Here we search for the share of In replaced by Al that brings the in-plane Young's modulus of In6TeSe3S2 (single layer) to 34.57 N/m, to within 0.90 N/m. Each trial is a calculation with SevenNet-0 in SevenNet. Only 0, 66.7, 83.3 and 100 % are available as settings for the runs, and any answer must be chosen from among them.

We begin with a first run at 83.3 %, which gives 51.40 N/m. So far the result is too high. With only one point we do not know which way the setting should move, so a second run at 66.7 % follows, giving 47.34 N/m.

A straight line through the last two runs reaches the target at about 14 %. The nearest setting available is 0 %, and it gives 35.04 N/m. This is close enough to 34.57 N/m to count as a match, so no further runs are needed. In total we made three runs.